From a set of 10 crystals of space group Pmm2 that contain ruthenium, a crystal with a density of states near the Fermi level of 0.90 states/eV per atom (tolerance 0.02 states/eV per atom) is sought. The calculations are carried out with r2SCAN in VASP, for one candidate at a time. The crystal structures had been relaxed with PBEsol before these calculations were performed.

The table below gives the known mean atomic mass for every candidate.

```
candidate   mean atomic mass (u)
CoCuRu2                       81
Al4NiIrRu2                    70
CoNiRu                        73
Al5Ni2IrRu                    61
NiIrRu2                      113
Al5Cu2IrRu                    62
IrRu3                        124
Co6RhRu                       70
TiAlRu6                       85
CoRhRu2                       91
```

For crystals of space group Pmm2 that contain ruthenium, previous results show a tendency for the density of states near the Fermi level to be higher where the mean atomic mass is higher. This is used to guide the search. The first candidate is Al5Ni2IrRu, whose density of states near the Fermi level comes out as 0.51 states/eV per atom. This lies below the target. With its higher mean atomic mass of 85 u, TiAlRu6 is calculated next and gives 0.90 states/eV per atom. This crystal therefore meets the target of 0.90 states/eV per atom within the tolerance and is the one sought.